### Search over strain along [0001] under uniaxial stress for a chosen density in BaTiO3 (R3m)

The density of BaTiO3 (R3m) is to be brought to 6.250 g/cm³, within 0.010 g/cm³, by adjusting the strain along [0001] under uniaxial stress. Each setting is calculated with PBEsol using GPAW 26.7.0. Calculations are available only at the following settings: -4.5, -3, -1.5 and 0 %.

The first setting tried is 0 %, and the value there is 6.054 g/cm³. It is known that stretching a crystal usually lowers its density. With the current value too low, the next run therefore uses -3 % and returns 6.186 g/cm³.

The last two runs, joined by a straight line, point to about -4.5 %. The nearest setting that can be used is -4.5 %, giving 6.247 g/cm³. As this falls within the tolerance, the search is complete.

The complete record of these runs follows, arranged in the order in which they were performed.

| strain (%) | density (g/cm³) |
|---|---|
| 0 | 6.054 |
| -3 | 6.186 |
| -4.5 | 6.247 |